Problem: at which strain along [110] under uniaxial stress does the transverse strain of CsTlBr3 (cubic perovskite) reach −0.96 %, to within 0.10 %? We answer this with PBE+D4 calculations in CP2K. Keep in mind that calculations are available only at -3, -1.5, +1.5 and +3 %, so the answer has to be one of these settings.

A first run at −3 % gives 1.09 %. So far the result is too high. Recall that a crystal that is stretched in one direction usually shrinks across it. Following that, we try −1.5 % next and obtain 0.53 %. The linear estimate through the last two runs is about +2.5 %. At +3 %, the nearest setting available, the result is −1.02 %. This meets the target of −0.96 % within the tolerance, so no further runs are needed.

All runs discussed so far are collected below in the order in which they were made.

```
strain (%)  transverse strain (%)
−3                           1.09
−1.5                         0.53
3                           −1.02
```